From a set of 10 crystals of space group I-4m2, a crystal with a minimum direct gap of 5.473 eV is sought, with a tolerance of 0.200 eV. The minimum direct gap is computed for one candidate at a time using HSE06@PBE in GPAW. The atomic positions and cell parameters were fixed at the result of a preceding relaxation with PBE. The mean atomic mass is already known for each candidate and is listed in the following table.

\begin{tabular}{lr}
\hline
candidate & mean atomic mass (u) \\
\hline
TaInSi2O8 & 40 \\
CsAlH4 & 27 \\
Al2GaAs3 & 58 \\
TaSi2AsO8 & 37 \\
HfSi2PbO8 & 47 \\
RbAlH4 & 19 \\
MgZn2SeS2 & 50 \\
ZrHfGe2O8 & 45 \\
AlGa2As3 & 65 \\
Hf2SiSnO8 & 53 \\
\hline
\end{tabular}

Among crystals of space group I-4m2, a higher mean atomic mass has mostly been found together with a smaller minimum direct gap in earlier results, and the search is directed accordingly.

Starting with HfSi2PbO8, the result obtained is 2.677 eV. Since the result falls short of the target, the next candidate should have a lower mean atomic mass. CsAlH4, at 27 u, is selected and yields 5.594 eV. This crystal is therefore the one sought, and the search ends after two runs.